The aim is to find, among 13 films that contain boron, one with an electron affinity of 4.541 eV, within 0.080 eV. Candidates are calculated one after the other with PBEsol in Quantum ESPRESSO. Previous calculations provide the following band gap for the candidates.

| candidate | crystal structure | film | band gap (eV) |
|---|---|---|---|
| GaInBAs3(11-20) | P3m1 | 7.8 Å | 0.705 |
| Al2B3As5(11-20) | R3m | 3.6 Å | 1.476 |
| Al2B2PN3(010) | Cm | 6.7 Å | 1.637 |
| InBSbN(11-20) | P3m1 | 7.2 Å | 0.199 |
| Sr2MgB2S6(100) | C2/m | 9.7 Å | 1.599 |
| B2AsN(010) | C2/m | 6.6 Å | 0.374 |
| Al2B3P5(010) | Cm | 6.8 Å | 0.695 |
| InBSb2(11-20) | P3m1 | 4.0 Å | 0.646 |
| AlGa2B3N6(010) | Cm | 4.3 Å | 0.606 |
| GaBP2(11-20) | R3m | 7.1 Å | 0.740 |
| GaBSO2(010) | Ima2 | 9.0 Å | 1.115 |
| BP(10-10) | wurtzite | 13.8 Å | 0.399 |
| LaBO3(010) | Pnma | 10.2 Å | 3.707 |

Among films that contain boron, a larger band gap has mostly gone with a smaller electron affinity in earlier results. The search uses this as a guide.

The first candidate is GaInBAs3(11-20). Its electron affinity comes out as 4.266 eV. The result falls short of the target. Next comes B2AsN(010), whose band gap is smaller at 0.374 eV. Result: 4.719 eV. The last two results define a straight line that reaches the target at a band gap of about 0.504 eV. The next candidate, AlGa2B3N6(010) (0.606 eV), gives 4.377 eV. A straight line through the last two results puts the target at a band gap of about 0.495 eV. Of the remaining candidates, BP(10-10) comes nearest (0.399 eV) and gives 4.539 eV. The search ends with this crystal.